# Searching among crystals that contain bromine for a crystal with a chosen formation energy

Target for this search: a formation energy of -0.3547 eV/atom, within 0.0700 eV/atom, among 14 crystals that contain bromine. Candidates are calculated in turn with PBEsol in GPAW. Listed here is mean nearest-neighbour distance for the candidates, as found in earlier calculations.

```
candidate    structure  mean nearest-neighbour distance (Å)
Tl2PBr          P4/mmm                                3.190
CsPbBr3           Pnma                                3.085
Ge4P2IBr            Cm                                2.631
Cu2AsBr           P3m1                                2.326
Tl2Ge2I3Br3         Cm                                2.778
CsHgBr3         P6_3mc                                3.016
LiAlBr4           Cmmm                                2.507
Cu2IBr             R3m                                2.474
CsBr          P6_3/mmc                                3.527
Cs2Ca2BrCl5       Cmmm                                2.907
Ag2SnBr6         Fm-3m                                2.797
CsInBrCl          P4mm                                3.381
CsPbI2Br        P4/mmm                                3.280
SrPBr             I4mm                                2.622
```

Guiding the choice is a rule from earlier results for crystals that contain bromine: as mean nearest-neighbour distance rises, formation energy mostly falls. The search begins with CsPbI2Br, which gives -1.2500 eV/atom. The value lies below the target. A candidate with a smaller mean nearest-neighbour distance is needed. Tl2Ge2I3Br3, at 2.778 Å, gives -0.6724 eV/atom. Next, LiAlBr4 is chosen, since its mean nearest-neighbour distance of 2.507 Å lies nearest to the 2.502 Å given by a straight line through the last two results. It gives -1.3509 eV/atom. The result for LiAlBr4 moved away from the target, against the rule of thumb, so mean nearest-neighbour distance is not all that counts. The search goes on. Since the result is too low, Cu2AsBr is chosen next for its smaller mean nearest-neighbour distance of 2.326 Å, and it gives -0.0052 eV/atom. Joining the last two results by a straight line gives a mean nearest-neighbour distance of about 2.373 Å. Cu2IBr, with 2.474 Å, is nearest among those left and yields -0.2926 eV/atom. That matches -0.3547 eV/atom closely enough, so the search stops after five runs.